# Searching over the pressure for a wanted density of Si3Ge2SnC2 (Amm2)

The density of Si3Ge2SnC2 (Amm2) depends on the pressure. We look for the pressure that gives 4.989 g/cm³, within 0.010 g/cm³. For this we run PBEsol calculations in VASP. The runs are limited to 0, 1.5, 3 and 6 GPa.

The first run is at 0 GPa. It gives 4.743 g/cm³. The result so far is too low. We know that pressure raises the density. So the next run uses 3 GPa. It gives 4.874 g/cm³.

Draw a straight line through the last two results. It meets the target near 5.6 GPa. The closest setting we can use is 6 GPa, which gives 4.994 g/cm³. The tolerance is met. The search took three runs in total.